Calculations with LDA in GPAW 26.7.0 were run one candidate at a time to find which of 16 crystals that contain oxygen gives an effective electron mass of 1.531 mₑ within 0.090 mₑ. All calculations used structures previously relaxed at the r2SCAN level. From earlier calculations, the band gap was available for every candidate:

```
candidate   structure  band gap (eV)
NaLiTa2O6          R3          4.529
CsCdAs3O6          R3          2.417
HfTiAl4O10       Amm2          3.118
BaHfN2O8        P-3m1          3.064
CaHgSO         P6_3mc          0.674
KLaSn2O6       P4/mmm          1.411
Hf2GeSnO8          Cm          2.479
Na6SbAsO8         P23          2.562
CsClO3            R3m          5.215
TiSiO4         I4_1md          1.484
NaH3SeO5           Cc          3.791
Hf2SiSnO8       I-4m2          3.442
BiPO4            Cmcm          3.632
InBO3            R-3c          2.798
MgZnCd2O4          P1          0.486
GeSnO4           Cmmm          0.957
```

Previous results for crystals that contain oxygen had shown that a larger band gap was mostly accompanied by a larger effective electron mass, and the next pick was based on this.

The initial candidate, MgZnCd2O4, yielded an effective electron mass of 0.130 mₑ.

Since the value fell short of the target, CsCdAs3O6 was chosen for its larger band gap of 2.417 eV. The result was 0.934 mₑ.

The last two results, joined by a straight line, indicated a band gap of roughly 3.851 eV. The next candidate was NaH3SeO5 (3.791 eV), giving 0.618 mₑ.

With NaH3SeO5, the value moved away from the target even though the band gap suggested otherwise. The search continued with this in mind. Since the value fell short of the target, CsClO3 was chosen for its larger band gap of 5.215 eV. The result was 1.490 mₑ.

This crystal satisfied the criterion, and the search was closed.